To determine at which pressure the band gap of ZnCdSn2O4 (Imm2) comes to 0.547 eV (within 0.040 eV), we performed a series of rev-vdW-DF2 calculations with VASP 6.6.1. Runs can be carried out only at 0, 1.5, 3 and 6 GPa, with no intermediate settings.

A first calculation at 0 GPa gives a value of 0.964 eV. With the first run placed at one end of the range of settings and its result too high, all remaining candidates lie on a single side. Among them, 1.5 GPa comes next, and it gives 0.731 eV. From a straight line through the last two points, the target should lie at roughly 2.7 GPa. The run at 3 GPa, the nearest setting available, yields 0.536 eV. The value is within the tolerance, which ends the search.